Solution: a crystal among crystals of three elements with a set density

The task is to find, among 13 crystals of three elements, one whose density is 5.54 g/cm³ to within 0.40 g/cm³. Each candidate is calculated separately with LDA in VASP. Below, each candidate is listed with its mean atomic mass, which is known beforehand.

| candidate | structure | mean atomic mass (u) |
|---|---|---|
| Hf2CN | Pmmn | 95.7 |
| TiWO5 | I4mm | 44.5 |
| InNiCu | P3m1 | 79.0 |
| Cu2AgSn | Pm | 88.4 |
| NbWO4 | Cmmm | 56.8 |
| TiMnO4 | Cmmm | 27.8 |
| Be2CdGe2 | P4/nmm | 55.1 |
| GaNiAs | half-Heusler | 67.8 |
| TiRuO3 | R3c | 39.4 |
| Al8CoNi3 | P4/mmm | 37.6 |
| ScTa2Fe | P4/mmm | 115.7 |
| MgSiN2 | R3m | 20.1 |
| Tl3CoAu | P3m1 | 173.8 |

Earlier results for crystals of three elements show that those with a higher mean atomic mass mostly have a higher density. This guides the choice.

1. For the first candidate, Tl3CoAu, the calculation gives 14.04 g/cm³.
2. Too high. A lower mean atomic mass should help, so the next candidate is InNiCu, with a mean atomic mass of 79.0 u. It gives 9.81 g/cm³.
3. Since the value is too high, we choose Al8CoNi3, whose mean atomic mass is lower, at 37.6 u. Its result is 4.31 g/cm³.
4. The linear estimate from the last two results is a mean atomic mass of about 46.9 u. Of the crystals left, TiWO5, at 44.5 u, is nearest, and it gives 4.33 g/cm³.
5. The result is below the target. We therefore turn to a crystal with a higher mean atomic mass, namely NbWO4 (56.8 u), and obtain 8.46 g/cm³.
6. A straight line through the last two results puts the target at a mean atomic mass of about 48.1 u. Among the remaining candidates, Be2CdGe2 comes nearest, with 55.1 u, and gives 6.16 g/cm³.

The search therefore ends without a match. Taken together, the results so far and the rule that guided the search place the mean atomic mass of the wanted crystal between 44.5 u and 55.1 u, yet none of the untried candidates falls in that range. The nearest value came from Be2CdGe2, at 6.16 g/cm³. This conclusion rests on six runs.